Finding the biaxial strain in the (11-20) plane that gives AlGaAsP (R3m) the volume per atom I want

To find the biaxial strain in the (11-20) plane at which AlGaAsP (R3m) has a volume per atom of 21.24 Å³ (within 0.03 Å³), I ran a series of LDA calculations with CP2K 2026.2. We can run the calculation at -1, -0.5, 0, +0.5 and +1 % and at no other setting.

The search begins at 0 %, which gives 21.06 Å³.

Because stretching a crystal usually gives it more volume, a result that is too low points toward +0.5 %. Running that setting gives 21.22 Å³.

So +0.5 % is the answer, giving 21.22 Å³, and the search needed two runs.